## Search over biaxial strain in the (10-10) plane for a given band gap of SiO2 (P6_222)

Task: set the biaxial strain in the (10-10) plane so that the band gap of SiO2 (P6_222) is 7.462 eV, within 0.006 eV. Method: HSE06@PBE. Program: GPAW. The crystal structures were relaxed beforehand with PBEsol, a different method. The available settings are -0.75, 0, +0.75 and +1.5 %. No other setting can be run.

The first run, at +1.5 %, gives 7.344 eV. The first run used a setting at one end of the range. Its value was too low. Only settings on one side remain. The next run uses +0.75 %. It gives 7.407 eV. A straight line through the last two runs reaches the target at about +0.10 %. The nearest available setting is 0 %. It gives 7.451 eV. The direction was right. The next run is at -0.75 %, further along. Result: 7.482 eV. Settings -0.75 % and 0 % are neighbours. Their results bracket 7.462 eV, but neither lies within the tolerance. No setting in between is available. Best result: 0 %, with 7.451 eV. Estimate from a straight line: about -0.27 %.